On the strain along [001] under uniaxial stress required for a given volume per atom of WSnO5 (Pmn2_1)

The task is to find the strain along [001] under uniaxial stress at which the volume per atom of WSnO5 (Pmn2_1) reaches 14.55 Å³, within 0.01 Å³. This is answered by calculations with PBE in VASP 6.6.1. Calculations can be carried out only at the following settings: 0, +0.8, +1.6 and +2.4 %.

The search begins at +1.6 %, where the result is 14.61 Å³. With the value too high, the choice of the next setting follows from physics: stretching a crystal usually gives it more volume. The run at +0.8 % gives 14.55 Å³. This lies within the tolerance of the target value, and no further runs are needed.